### Search for a target formation energy among crystals of three elements

The search seeks, among 12 crystals of three elements, one with a formation energy of -2.6886 eV/atom to within 0.1000 eV/atom, calculating each candidate in turn with r2SCAN in VASP. The table lists the known mean atomic mass of every candidate.

| candidate | structure | mean atomic mass (u) |
|---|---|---|
| Sn2TeSe | P4/mmm | 111.00 |
| Al2SbAs | P3m1 | 62.66 |
| NaTi2O4 | Imm2 | 26.10 |
| LaSc3Se6 | Imm2 | 74.76 |
| HfV3C4 | Pm-3m | 47.42 |
| TaVO5 | Pmc2_1 | 44.56 |
| ZnSnS2 | P4/mmm | 62.05 |
| W3P2N | R32 | 104.58 |
| LuNiP | half-Heusler | 88.21 |
| YBiO3 | P-3m1 | 69.18 |
| RbCd6Au4 | P-6m2 | 140.71 |
| YIn4N5 | I4/mmm | 61.82 |

Among crystals of three elements, a higher mean atomic mass has mostly gone with a higher formation energy in earlier results. The choice of candidates follows this rule. The first calculation, of NaTi2O4, yields -2.9557 eV/atom. Too low, so the search turns to a higher mean atomic mass, choosing HfV3C4 (47.42 u), which gives -0.5905 eV/atom. To lower the result, TaVO5, with a lower mean atomic mass of 44.56 u, is calculated next: -2.7073 eV/atom. This meets the target of -2.6886 eV/atom within the tolerance, so the crystal is the one looked for.